Search among crystals of two elements for a target volume per atom

Which of 11 crystals of two elements has a volume per atom of 29.03 Å³, within 0.80 Å³? The volume per atom is calculated with r2SCAN+D4 in VASP, one candidate at a time. The mean atomic mass of every candidate is already known and is listed below.

| candidate | structure | mean atomic mass (u) |
|---|---|---|
| Zr3S2 | R32 | 68 |
| KBr | rock salt | 60 |
| CdS | rock salt | 72 |
| Li2S | antifluorite | 15 |
| CO2 | I-42d | 15 |
| SiO2 | rutile | 20 |
| HgTe | Cmcm | 164 |
| GaAs | zinc blende | 72 |
| LiH | rock salt | 4 |
| ZrC | rock salt | 52 |
| TcN2 | fluorite | 42 |

Previous results on crystals of two elements indicate that the volume per atom is mostly larger when the mean atomic mass is higher. This trend directs the search. First, CO2 is calculated. Result: 7.55 Å³. Too low. A crystal with a higher mean atomic mass is chosen, CdS (72 u), and gives 20.16 Å³. Below target, so the next candidate is HgTe, with a higher mean atomic mass of 164 u. It gives 28.89 Å³. The crystal meets the criterion, so no further candidate is needed. Total: three runs.